To find the biaxial strain in the (0001) plane that brings the minimum direct gap of NaTlO2 (R-3m) to 2.25 eV (within 0.01 eV), I ran a series of GLLB-SC calculations with GPAW 26.7.0. Before these calculations, the structures had been relaxed with a different method, PBEsol. For this one, runs can be done at -3, -2, -1 and 0 % and nowhere in between.

The run at 0 % is the starting point, and it yields 2.21 eV. Too low on the first try, and that try was already at one end of the range. So the remaining candidates all lie on one side, and the next run uses -2 %, giving 2.29 eV. From the last two results, a straight line hits the target at roughly -1.0 %. The nearest setting, -1 %, gives 2.25 eV. That meets the target within the tolerance, and the search ends here.